**Finding the biaxial strain in the (100) plane at which SrHfTiPbO6 (I-4) attains a chosen in-plane stress**

This section concerns the biaxial strain in the (100) plane needed for the in-plane stress of SrHfTiPbO6 (I-4) to reach 3.2 GPa, within a tolerance of 0.6 GPa. I ran PBEsol calculations in VASP at successive settings. Calculations can be carried out only at the following settings: -2, -1, +1 and +2 %.

The first run, at +2 %, gave 4.9 GPa. The value obtained so far was too high. Since more stretching needs more tensile stress, I chose +1 % as the next setting, which gave 2.8 GPa. This is close enough to 3.2 GPa to fall within the tolerance, so no further runs were needed.